The goal is a longitudinal speed of sound of 3.87 km/s, within 0.08 km/s. The candidates are 9 elemental crystals. We calculate them one after the other with GFN1-xTB, using tblite 0.8.0. We already know the volume per atom of every candidate from earlier calculations:

| candidate | volume per atom (Å³) |
|---|---|
| Nb (bcc) | 19.077 |
| Rh (hcp) | 14.379 |
| C (diamond) | 5.566 |
| Ru (hcp) | 14.055 |
| Ag (fcc) | 18.905 |
| Sn (P6_3/mmc) | 34.463 |
| Ge (R-3) | 22.424 |
| Ir (fcc) | 15.242 |
| Ge (P6_3/mmc) | 24.349 |

Among elemental crystals, the longitudinal speed of sound is mostly lower where the volume per atom is larger. This is known from earlier results. We choose candidates with it in mind.

Candidate 1 is Nb. We get a longitudinal speed of sound of 4.26 km/s. The result is too high. Next comes a crystal with a larger volume per atom. We take Ge (R-3) (22.424 Å³) and get 4.42 km/s. The result for Ge (R-3) moved away from the target. This goes against the rule of thumb. So the volume per atom is not all that counts. We continue the search. Since the value is too high, the search moves to a larger volume per atom. The choice is Ge (P6_3/mmc) (24.349 Å³), which gives 4.74 km/s. Ge (P6_3/mmc) gives a result further from the target. This contradicts the rule of thumb. Other things besides the volume per atom matter. We keep searching. To bring the value down, we take Sn, a crystal with a larger volume per atom of 34.463 Å³. The result is 3.82 km/s. The search ends here, after four runs. This is the crystal we looked for.